Goal: among 8 crystals that contain copper, one with a Fermi velocity of 4.97 ×10⁵ m/s, within 0.20 ×10⁵ m/s. I run PBE+U in GPAW on the candidates one after the other. I used structures relaxed beforehand with PBE. The table below gives the mean atomic mass of each candidate, which I already had.

| candidate | mean atomic mass (u) |
|---|---|
| MgCuO2 (P-6m2) | 30.0 |
| AlCuO2 (P3m1) | 30.6 |
| CaCuSO (Pmmm) | 37.9 |
| MgCuO2 (R-3m) | 30.0 |
| ZnCuO2 (P-6m2) | 40.2 |
| CuScO2 (P4/mmm) | 35.1 |
| CuO (P4_2/mmc) | 39.8 |
| InCuO2 (P4mm) | 52.6 |

Previous results for crystals that contain copper link a higher mean atomic mass with a higher Fermi velocity in most cases, and I choose the next candidate with that in mind. First run: MgCuO2 (P-6m2), with a Fermi velocity of 3.37 ×10⁵ m/s. That is too low, so next is a crystal with a higher mean atomic mass: CuScO2, at 35.1 u. It gives 5.00 ×10⁵ m/s. Good enough: this crystal meets the target, and it took two runs.